Sought: a crystal, out of 12 crystals of three elements, whose minimum direct gap is within 0.09 eV of 1.99 eV. Method: r2SCAN. Program: the unnamed code. One candidate per run.

The shortest interatomic distance of each candidate, known from earlier calculations, is listed below.

| candidate | structure | shortest distance (Å) |
|---|---|---|
| PbTiO3 | cubic perovskite | 1.968 |
| LuCuSe2 | R-3m | 2.710 |
| ScAgSe2 | P-3m1 | 2.724 |
| LaAlO3 | cubic perovskite | 1.893 |
| CaTiO3 | cubic perovskite | 1.926 |
| LiNbO3 | R-3c | 1.962 |
| KNbO3 | P4mm | 1.845 |
| BaTiO3 | cubic perovskite | 1.997 |
| Rb2GeF6 | P-3m1 | 1.808 |
| BaSnO3 | cubic perovskite | 2.066 |
| SrTiO3 | cubic perovskite | 1.953 |
| BaTiO3 | R3m | 1.872 |

In earlier results for crystals of three elements, shortest interatomic distance and minimum direct gap mostly move in opposite directions, with a larger shortest interatomic distance corresponding to a smaller minimum direct gap. Candidates are chosen accordingly.

KNbO3 is taken first. Result: 2.90 eV.

Above target, so the next choice is BaSnO3, with a larger shortest interatomic distance of 2.066 Å. It yields 2.04 eV.

This crystal satisfies the tolerance for the target value 1.99 eV, which ends the search after two runs.